### Finding the biaxial strain in the (001) plane that gives Cd4SeS3 (Cm) a chosen minimum direct gap

At which biaxial strain in the (001) plane does the minimum direct gap of Cd4SeS3 (Cm) reach 1.616 eV, to within 0.005 eV? Calculations with HSE06@PBE in GPAW are used to find out. The geometries were not relaxed with the method used here but beforehand with PBE. The choice of settings is limited to -4.5, -3, -1.5 and 0 %, and no further values can be calculated.

At 0 %, the starting point, the result is 1.718 eV.

With the first setting already at the limit of the range and its result too high, every remaining candidate lies on one side. Next in line is -3 %, with a result of 1.670 eV.

We are closer but not yet there. A run further on, at -4.5 %, yields 1.615 eV.

The value lies inside the tolerance, so the search finishes with three runs.

To reach 1.616 eV exactly, interpolation between the runs suggests a setting of about -4.47 %.